**Exercise: choosing among crystals of three elements by band gap**

Among 10 crystals of three elements, we seek a band gap of 4.195 eV, within 0.100 eV. Each trial is one PBE0 calculation in VASP. All crystal structures had first been relaxed with PBEsol.

Known beforehand is the mean atomic mass of every candidate:

| candidate | structure | mean atomic mass (u) |
|---|---|---|
| Cu2IBr | P-4m2 | 83.5 |
| MgHg3S4 | P3m1 | 94.3 |
| PbClF | P4/nmm | 87.2 |
| CaSnO3 | cubic perovskite | 41.4 |
| Ce2AsN | P3m1 | 92.3 |
| ZnCdO2 | P3m1 | 52.4 |
| ZrGeO4 | P2_1/c | 38.0 |
| SnPbO3 | cubic perovskite | 74.8 |
| Mg3Hf2O7 | Cmc2_1 | 45.2 |
| Ca2Ta2O7 | Fd-3m | 50.4 |

Use the trend found earlier for crystals of three elements: a higher mean atomic mass mostly means a smaller band gap.

Calculating SnPbO3 first yields a band gap of 3.926 eV.

Too low, so the next pick has a lower mean atomic mass: ZnCdO2, 52.4 u, giving 1.920 eV.

Against the rule of thumb, ZnCdO2 lands further from the target. Clearly mean atomic mass alone does not decide, and we continue. Since the value is too low, ZrGeO4 follows, its mean atomic mass being lower at 38.0 u. It yields 5.426 eV.

A linear estimate places the target at about 43.1 u in mean atomic mass. Of the remaining crystals, CaSnO3 (41.4 u) is nearest. Result: 4.215 eV.

This is the crystal sought, found after four runs.